Our task is to find the strain along [0001] under uniaxial stress at which MgB2 (P6/mmm) has a uniaxial stress of -3.7 GPa, within 0.5 GPa. We shall do this by running PBE calculations in VASP. Only the following settings are available for the runs: -1.6, -0.8, +0.8 and +1.6 %.

We begin at -0.8 %, which gives -2.3 GPa.

With the value currently too high, we can use the fact that more stretching needs more tensile stress. This points us to -1.6 %, which gives -4.7 GPa.

The search stops here without a setting that works. For -1.6 % and -0.8 %, which sit side by side among the available settings, the results lie either side of -3.7 GPa but both fall outside the tolerance. The better of the two is -1.6 %, at -4.7 GPa. A straight line between them crosses the target at about -1.27 %.